Finding the biaxial strain in the (001) plane that gives ZrHf3O8 (P1) the strain normal to the plane we want

The question here is simple: which biaxial strain in the (001) plane gives ZrHf3O8 (P1) a strain normal to the plane of 0.472 %, to within 0.100 %? We answer it step by step with PBE calculations in VASP. Each calculation has to use one of the settings listed here: -1.5, -0.75, +0.75 and +1.5 %.

A first run at −1.5 % returns 1.004 %. At the moment the value is too high. It helps to recall that a crystal that is stretched in a plane usually gets thinner across it. Following this, we choose +0.75 %, and the result is −0.492 %. A linear estimate from the last two runs points to about −0.70 %. The nearest setting we can use is −0.75 %, and it gives 0.501 %. The result is close enough to the target value of 0.472 %, so no further runs are needed.